The target was a lattice parameter a of 5.9235 Å, within 0.0600 Å. The candidates were 9 crystals of space group Pm-3m. I calculated one at a time, with PBEsol+D3(BJ) in SIESTA. Each candidate's mean atomic mass was already available:

| candidate | mean atomic mass (u) |
|---|---|
| Li8S3O | 14 |
| Ca4Te3Se | 78 |
| Sr3MgO4 | 44 |
| Na4Br3Cl | 46 |
| Na4BrCl3 | 35 |
| SrMg3O4 | 28 |
| Mg3TeC | 43 |
| Ca4TeSe3 | 66 |
| Mg3ZnO4 | 25 |

For crystals of space group Pm-3m, earlier results show a clear trend. A higher mean atomic mass usually means a larger lattice parameter a. So I picked candidates with that in mind.

Mg3TeC came first, with a result of 4.4276 Å. The result was below the target. So I went to a higher mean atomic mass and chose Ca4TeSe3 (66 u). That gave 5.9145 Å. That matches 5.9235 Å within the tolerance. This is the one. It took two runs.